Calculations with r2SCAN in VASP 6.6.1, done one candidate at a time, are used to find which of 16 crystals that contain indium has a band gap of 1.30 eV within 0.09 eV.

Each candidate's mean atomic mass, known beforehand, is given in the following table.

```
candidate     structure  mean atomic mass (u)
InAgSeS      I2_12_12_1                 83.43
In2Ni2Bi           P3m1                111.20
Y3AlInN5           Imm2                 47.86
GaIn4BN6             P3                 51.99
Sc2AlIn3N6         Fmmm                 45.45
La2InCu2         P4/mbm                103.95
ScAlGa3InN6          R3                 40.00
Ga5In2As7            Cm                 78.76
ScAl2In3N6           C2                 43.95
Ga2In2Sb3P         Amm2                 95.67
Ga5InSb4As2          Cm                 91.69
InCuSeS              Cc                 72.35
AlInSbP              Pm                 73.63
Ga2InAs2P         I-4m2                 72.51
Cs3InBr6          Fm-3m                 99.30
CaIn3        Cu3Au type                 96.13
```

Among crystals that contain indium, a higher mean atomic mass has mostly gone with a smaller band gap in earlier results, and the search uses this to choose.

CaIn3 comes first. Its band gap is 0.00 eV. With the result too low, InCuSeS is chosen for its lower mean atomic mass of 72.35 u. It returns 0.26 eV. The value is below the target. A candidate with a lower mean atomic mass, Y3AlInN5 at 47.86 u, gives 1.36 eV. Here the crystal that was looked for is found, and no further candidates are needed.